Search log for Ga2S3 (Cc): which biaxial strain in the (001) plane gives a density of 3.74 g/cm³, with a tolerance of 0.01 g/cm³? Each point is a PBEsol calculation in the unnamed code. Available settings for the runs: -1.2, 0, +1.2 and +2.4 %, and no others.

Starting point 0 % yields 3.67 g/cm³.

Current result is too low, and stretching a crystal usually lowers its density. That points to -1.2 %, which comes out at 3.74 g/cm³.

That is within tolerance, so the search stops here.